# Which biaxial strain in the (0001) plane gives Zn2SeS (P3m1) the volume per atom we want

Take Zn2SeS (P3m1). Which biaxial strain in the (0001) plane gives it a volume per atom of 21.17 Å³, to within 0.02 Å³? We'll find out by running Stillinger-Weber in LAMMPS 22 Jul 2025. We can't pick any setting we like. We can run at -1.5, -1, -0.5 and 0 %, and only there.

Let's begin at 0 %. We get 21.42 Å³.
Right now we are too high. Here is the physics: stretching a crystal usually gives it more volume. That points to -1 %. The result is 21.17 Å³.
That is within the tolerance. We stop here.